The task is set for Mg2Si (antifluorite). At which strain along [110] under uniaxial stress does its Poisson's ratio come to 0.1977, within 0.0010? Calculations with PBEsol in Quantum ESPRESSO 7.5 are used to answer this. Only the settings -2.25, -1.5, -0.75 and 0 % are available for runs.

The first run is made at -0.75 %. It gives 0.1898.

This is too low. From one run, the direction is not known. So a second run is made at 0 %. It gives 0.1742.

The direction was wrong. A run on the other side, at -1.5 %, gives 0.1936.

The step went the right way. It fell short, so -2.25 % is taken next. It gives 0.1973.

The target of 0.1977 is met at -2.25 %, with 0.1973. All together, four runs were needed.